Search over strain along [0001] under uniaxial stress for a wanted volume per atom of MgZnO2 (R-3m)

The question was at which strain along [0001] under uniaxial stress the volume per atom of MgZnO2 (R-3m) reaches 10.032 Å³, within 0.010 Å³. It was answered by calculations with PBE in VASP 6.6.1. The settings at which runs are possible are limited to -1.2, 0, +1.2 and +2.4 %.

The first run, at 0 %, gave 9.889 Å³. The run so far gave a value that is too low, and stretching a crystal usually gives it more volume. This points towards +1.2 %, which was run next and gave 9.957 Å³. A linear estimate from the last two runs puts the target at about +2.5 %, so the nearest setting available, +2.4 %, was used next. It gave 10.027 Å³. With this result the target of 10.032 Å³ is reached within the tolerance, and the search was ended after three runs.